Using the unnamed code with HSE06, we search for the share of Si replaced by Ge at which the lattice parameter b of Si5SnN8 (Pm) equals 3.048 Å within 0.008 Å. The set of available settings is limited to 0, 40, 60, 80 and 100 %.

At 0 %, the first calculation gives 2.983 Å.

At the extreme setting the value is too low. With no setting further out to try, the search has to continue on the opposite side, and 40 % is the next candidate. Its result is 3.044 Å.

As this falls within the tolerance, we stop the search, having made two runs in total.